A set density sought among crystals of space group Amm2

Calculations with PBE in SIESTA were run on 17 crystals of space group Amm2, one at a time, to find one whose density reached 6.50 g/cm³ within 0.20 g/cm³.

The mean atomic mass of each candidate was already known:

\begin{tabular}{lr}
\hline
candidate & mean atomic mass (u) \\
\hline
CaZr2PbO6 & 52.57 \\
Ti2Co3Mo3 & 70.05 \\
TiTaSi4 & 56.86 \\
BaHf2PbO6 & 79.75 \\
BaSrHf2O6 & 67.79 \\
BaCaLi2Zn2 & 53.67 \\
Cs2Y2Cd2TeSe5 & 99.24 \\
YVCoAg & 76.66 \\
Sc2ZrHf5N2 & 110.16 \\
TaAlPb2O6 & 71.83 \\
Si3Ge4Pb & 72.75 \\
BaCaZr2O6 & 45.59 \\
TaNb4C5 & 61.26 \\
Ba2ScTaO6 & 59.66 \\
TaNbMoP3 & 77.12 \\
MoSnO5 & 42.09 \\
Ta2CS & 101.49 \\
\hline
\end{tabular}

Previous results for crystals of space group Amm2 had shown that the density was mostly higher where the mean atomic mass was higher. This was used to pick candidates.

A first calculation on MoSnO5 gave a density of 4.74 g/cm³. Below target, so the search went to TiTaSi4, whose mean atomic mass of 56.86 u is higher. Result: 6.41 g/cm³. The value fell within the tolerance, so the search ended with this crystal.